Determination of the pressure that gives GaAlP2 (P3m1) a specified mean nearest-neighbour distance

At which pressure does the mean nearest-neighbour distance of GaAlP2 (P3m1) come to 2.3158 Å, within 0.0030 Å? Calculations with r2SCAN, performed in VASP 6.6.1, are used to answer this. Calculations are available only at the following settings: 0, 2, 4, 6 and 8 GPa.

A first calculation at 0 GPa yields 2.3622 Å. The value so far is too high. Since pressure usually brings the atoms closer together, the next run uses 4 GPa, which gives 2.3304 Å. A straight line through the last two runs reaches the target at about 5.8 GPa. The nearest available setting is 6 GPa, which gives 2.3166 Å. The result agrees with the target of 2.3158 Å within the tolerance, so no further runs are needed.

A summary of the runs, arranged in the order in which they were made, is given in the following table.

```
pressure (GPa)  mean nearest-neighbour distance (Å)
0                                            2.3622
4                                            2.3304
6                                            2.3166
```